Goal: a mean nearest-neighbour distance of 2.9148 Å for Ag3Sn (Pmmn), within 0.0040 Å, by adjusting the biaxial strain in the (010) plane. Calculations: PET-MAD-S 1.6, UPET. The only settings available for runs are 0, +1.5, +3 and +4.5 %.

Starting at 0 %, I get 2.9576 Å. Since the starting setting was already an extreme one and the result was too high, I could only move in one direction. The next run, with +1.5 %, gives 2.9574 Å. Not far enough yet, so the next run is further along at +3 %, which gives 2.9144 Å. This lies within the tolerance, which ends the search after three runs.